**Search for a target minimum direct gap in a set of crystals that contain indium**

Which of 10 crystals that contain indium has a minimum direct gap of 2.3 eV, within 0.1 eV? The minimum direct gap is calculated for one candidate at a time with LDA in GPAW.

Previous calculations give the following formation energies for the candidates.

| candidate | structure | formation energy (eV/atom) |
|---|---|---|
| ScInN2 | Pna2_1 | -1.06 |
| In2Si3O9 | P6_3/mcm | -2.56 |
| YSc3InN5 | Cm | -1.76 |
| InAlSb2 | R3m | -0.11 |
| Al2GaInN4 | P3m1 | -1.00 |
| Al2InAs2P | I-4m2 | -0.41 |
| ScInN2 | Pmmn | -1.13 |
| ScInS3 | P6_3/mmc | -1.24 |
| In4SbP3 | I-42m | -0.17 |
| LiInBr4 | Cmmm | -1.33 |

Earlier results for crystals that contain indium show that those with a higher formation energy mostly have a smaller minimum direct gap. This relation guides the choice of the next candidate. Calculation begins with InAlSb2, which gives 0.4 eV. The last value being too low, YSc3InN5 follows, with a lower formation energy of -1.76 eV/atom. It returns 1.2 eV. Since the value falls short of the target, the next candidate has a lower formation energy. This is In2Si3O9 (-2.56 eV/atom), which yields 2.3 eV. After three runs, In2Si3O9 is found to meet the target of 2.3 eV, with 2.3 eV.